## Search among crystals that contain rubidium for a given band gap

The question is which of 13 crystals that contain rubidium has a band gap of 0.8 eV, within 0.1 eV. The band gap is calculated for one candidate at a time with PBE in GPAW. The crystal structures had been relaxed beforehand with PBEsol, a different method from the one used here. The following table lists the mean atomic mass of the candidates, which is known beforehand.

| candidate | mean atomic mass (u) |
|---|---|
| Rb4VGaF12 (P-3m1) | 38.36 |
| Rb2Hf2O5 (P4/mmm) | 67.55 |
| RbHg2 (Imma) | 162.22 |
| RbTiCuP2 (P-4m2) | 51.77 |
| CsRbTeSe4 (Cm) | 94.55 |
| Rb2S (Pnma) | 67.67 |
| RbBe2BO3F2 (R32) | 22.26 |
| Rb2TiCl6 (Fm-3m) | 47.94 |
| Rb2PtCl4 (P4/mmm) | 72.55 |
| Rb2S (antifluorite) | 67.67 |
| Rb2LiRhF6 (P-3m1) | 39.48 |
| RbLiTa2O6 (R32) | 55.03 |
| Rb4TiPtBr12 (P-3m1) | 85.76 |

Since earlier results for crystals that contain rubidium show that a smaller band gap is mostly found together with a higher mean atomic mass, the candidates were chosen accordingly.

The search begins with Rb2PtCl4. Its band gap comes out as 2.0 eV. As the result is above the target, CsRbTeSe4 was chosen next for its higher mean atomic mass (94.55 u). This gives 0.9 eV. The search therefore stops here, since this is the crystal that was sought.